Value of biaxial strain in the (010) plane giving a required mean nearest-neighbour distance for TiWAs2 (Imm2)

At which biaxial strain in the (010) plane does the mean nearest-neighbour distance of TiWAs2 (Imm2) reach 2.5399 Å, within 0.0008 Å? Calculations with PBEsol in VASP 6.6.1 answer this. The available settings are limited to -1, -0.5, 0, +0.5 and +1 %.

At −0.5 % the result is 2.5325 Å. The value so far is too low. Since stretching a crystal usually moves its atoms apart, the next run uses 0 %, which gives 2.5366 Å. Taking the last two runs as a straight line, the target falls at about +0.40 %. The closest setting available, +0.5 %, yields 2.5402 Å. That is close enough to the target, so the search stops here.